## Tuning the band gap of CdPbSe2 (P6_3mc) by strain along [11-20] under uniaxial stress

For CdPbSe2 (P6_3mc) I looked for the strain along [11-20] under uniaxial stress that gives a band gap of 0.81 eV, accepting a deviation of up to 0.01 eV. The calculations were done with LDA in SIESTA. My runs are limited to -4.5, -3, -1.5 and 0 %.

My first setting was -3 %, which gives 0.88 eV. The value is above the target. With only one point I cannot tell which way to move, so I ran a second calculation at 0 %, which gives 0.95 eV. Moving that way took the result further from the target. At -4.5 %, on the other side, I get 0.81 eV. That meets the target within tolerance. I ended the search after three runs.